To find the share of Pt replaced by Pd that brings the lattice parameter b of Pt2SiGe (Pmc2_1) to 6.15 Å (within 0.01 Å), I ran a series of PET-MAD-S 1.6 calculations with UPET. You can't pick an arbitrary value here. Runs are possible only at 0, 25, 50, 75 and 100 %.

I started at 0 %, which gives 6.02 Å. Too low on the first try, and that try was already at one end of the range. So the remaining candidates all lie on one side, and the next run uses 25 %, giving 6.09 Å. Drawing a straight line through the last two points puts the target near 46 %. The closest setting I can use is 50 %, and it gives 6.14 Å. That meets the target within the tolerance, and the search ends here.